This memo tracks a search through 11 crystals that contain sodium for a bulk modulus of 105.9 GPa, within 3.0 GPa. Each candidate is run separately with MACE-MPA-0 in MACE 0.3.16.

The formation energy for each candidate is already known from earlier calculations:

| candidate | structure | formation energy (eV/atom) |
|---|---|---|
| Na10In2Se3S5 | P1 | −1.0188 |
| Na2AlInSi4O12 | C2 | −2.7153 |
| Na2SrSnO4 | P-6m2 | −1.8749 |
| K5NaAu2O2 | I4/mmm | −0.8201 |
| Na3InO2 | Pmmm | −1.0440 |
| NaScMn4As4 | C2/m | −0.3877 |
| NaSrSn2O6 | Cmmm | −1.9004 |
| Cs2NaLiSiO4 | P1 | −2.1858 |
| NaLaTi2O6 | Fm-3m | −3.1558 |
| NaSrGa6 | P4/mmm | −0.1256 |
| Na2Pt4Se3S3 | Cm | −0.5934 |

Earlier results for crystals that contain sodium show that a higher formation energy mostly goes with a lower bulk modulus. We use that to guide the choice.

For the first candidate, Na2Pt4Se3S3, the bulk modulus is 33.2 GPa.

Since the value is too low, we try NaSrSn2O6, which has a lower formation energy of −1.9004 eV/atom. Result: 104.9 GPa.

This crystal fits the requirement, which wraps up the search after two runs.